Locating the share of Ge replaced by Si at which Ge2CSO (Cc) attains a target lattice parameter b

We determine the share of Ge replaced by Si at which the lattice parameter b of Ge2CSO (Cc) reaches 6.3748 Å to within 0.0080 Å, using MACE-MPA-0 calculations in MACE. No settings other than 0, 25, 50, 75 and 100 % were included in the calculations.

An initial run at 100 % yields 6.2098 Å. Because the first run, performed at the limiting setting, fell short of the target, the search is confined to one side, and 50 % is evaluated next, yielding 6.3304 Å. A linear estimate from the two latest runs gives approximately 32 %. Running at the nearest available setting, 25 %, yields 6.3457 Å. The last step went the right way but stopped short of the target, so 0 % is tried next, returning 6.3699 Å. Agreement with 6.3748 Å is thus achieved within the tolerance, concluding the search after four runs.